### Finding the biaxial strain in the (001) plane at which Ba3ZrTi2O9 (P4mm) reaches a given minimum direct gap

The task is to determine the biaxial strain in the (001) plane that brings the minimum direct gap of Ba3ZrTi2O9 (P4mm) to 2.252 eV, allowing a deviation of 0.008 eV. Each run is an r2SCAN calculation in VASP. These calculations start from structures relaxed with PBEsol. Consider only 0, +0.75, +1.5 and +2.25 %, since runs at any other setting are not possible here.

A first calculation at 0 % gives 2.413 eV. The first value is too high, and it was obtained at an end of the range. Only one direction is left. Setting +1.5 % gives 2.287 eV. Drawing a straight line through the last two results puts the target near +1.92 %. The closest setting available is +2.25 %. It gives 2.255 eV. The result is within the tolerance of the target value, so no further run is needed. The search took three runs.